## Selection of a crystal with a target maximum zone-centre phonon frequency without LO shift from crystals that contain hafnium

The question addressed here is which of 13 crystals that contain hafnium has a maximum zone-centre phonon frequency without LO shift of 789 cm⁻¹, within 20 cm⁻¹. The maximum zone-centre phonon frequency without LO shift is calculated with SevenNet-0 in SevenNet, one candidate at a time.

The following table gives the mean atomic mass of every candidate, which is known in advance.

\begin{tabular}{lrr}
\hline
candidate & structure & mean atomic mass (u) \\
\hline
SrSc2HfO6 & R32 & 45.20 \\
HfNF & Pmn2\_1 & 70.50 \\
ZrHfCr2W2 & Imm2 & 123.56 \\
ZrHfGeO6 & P3m1 & 48.70 \\
ZrHfGeSnO8 & I-4 & 49.09 \\
HfSi2SnO8 & I-4 & 40.11 \\
ScHfC2 & R-3m & 61.87 \\
HfTi2N3 & Immm & 52.71 \\
Hf3WO8 & P-4m2 & 70.61 \\
HfTi2NbO8 & Cmm2 & 41.26 \\
HfPtS4 & P-4m2 & 83.64 \\
BaHfTi2O7 & Imma & 47.60 \\
HfIrSi2 & Pmn2\_1 & 106.72 \\
\hline
\end{tabular}

Among crystals that contain hafnium, a higher mean atomic mass has mostly gone with a lower maximum zone-centre phonon frequency without LO shift in earlier results, and the search makes use of this.

For ZrHfCr2W2, the first candidate, the calculated maximum zone-centre phonon frequency without LO shift is 198 cm⁻¹. This is too low, so a crystal with a lower mean atomic mass is taken next: HfTi2N3, whose mean atomic mass is 52.71 u. It gives 500 cm⁻¹. As the value falls short of the target, the next candidate is chosen with a lower mean atomic mass. This is HfSi2SnO8 (40.11 u), which yields 852 cm⁻¹. A straight line through the last two results puts the target at a mean atomic mass of about 42.37 u. HfTi2NbO8 comes nearest among those left, at 41.26 u. It gives 662 cm⁻¹. After four runs, no crystal satisfying the criterion has been found. The results obtained and the rule that directed the search indicate a mean atomic mass in the range from 40.11 u to 41.26 u for the wanted crystal. No candidate that has not yet been tried lies in this range. The nearest value recorded is 852 cm⁻¹, for HfSi2SnO8.